At which biaxial strain in the (001) plane does MgNi3C (Pm-3m) attain a product of resistivity and mean free path of 10.90 ×10⁻¹⁶ Ω m², within 0.02 ×10⁻¹⁶ Ω m²? PBEsol calculations in the unnamed code address this. We considered exclusively the values -3.6, -2.4, -1.2 and 0 %.

The first run, at 0 %, gives 10.95 ×10⁻¹⁶ Ω m². An initial calculation at the limit of the range gave a value above the target. Only settings in one direction are therefore left, and -2.4 % follows with 10.63 ×10⁻¹⁶ Ω m².

The results at -2.4 % and 0 % bracket the target. At -1.2 %, between them, the value is 10.90 ×10⁻¹⁶ Ω m². This value is within the tolerance, and the search stops here after three runs.